Target: strain normal to the plane of MgCdSn2O6 (R3) equal to 1.648 % within 0.200 %, varying biaxial strain in the (0001) plane. Method PBE, code CP2K. There are no runs outside -2, -1, +1 and +2 %, so intermediate settings cannot be checked.

The initial calculation at +2 % gives -1.485 %. The value so far is too low. Since a crystal that is stretched in a plane usually gets thinner across it, the next setting to try is -1 %, which gives 0.789 %. A straight-line estimate through the last two runs gives about -2.1 %. Running the nearest setting, -2 %, yields 1.611 %. That is within the tolerance of the target, so the search stops here after three runs.